In this example we have 9 crystals of space group I4/mmm and want to find one whose minimum direct gap is 1.750 eV, within 0.040 eV. The minimum direct gap is calculated for one candidate at a time, using PBE+D3(BJ) in GPAW. Before we start, it helps to look at what earlier calculations tell us. The following table gives the formation energy for each candidate.

| candidate | formation energy (eV/atom) |
|---|---|
| Ca4SbI5 | -1.654 |
| Rb2Na2Br2O | -1.480 |
| Ca2ZnN2 | -0.778 |
| Ca2ZnAs2 | -0.785 |
| Cs2RbI3 | -1.793 |
| Ca4PI5 | -1.706 |
| Ca4AsI5 | -1.705 |
| Ca4BiI5 | -1.609 |
| Cs2Na2Br2O | -1.464 |

Earlier work on crystals of space group I4/mmm shows a trend that helps here, since a higher formation energy tends to come with a smaller minimum direct gap. Following this trend, we can pick the next candidate more sensibly. We begin with Cs2Na2Br2O, whose minimum direct gap comes out as 0.990 eV. To bring the value up toward the target, we pick a crystal with a lower formation energy, namely Cs2RbI3 with -1.793 eV/atom. It yields 3.932 eV. From a linear estimate based on the last two results, the target lies at a formation energy of about -1.549 eV/atom. Among those left, Ca4BiI5 is nearest (-1.609 eV/atom) and gives 1.690 eV. A linear estimate from the last two results gives a formation energy of about -1.614 eV/atom. The closest remaining candidate is Ca4SbI5, at -1.654 eV/atom. The result is 1.766 eV. This crystal therefore meets the target of 1.750 eV within the tolerance, and the search stops after four runs.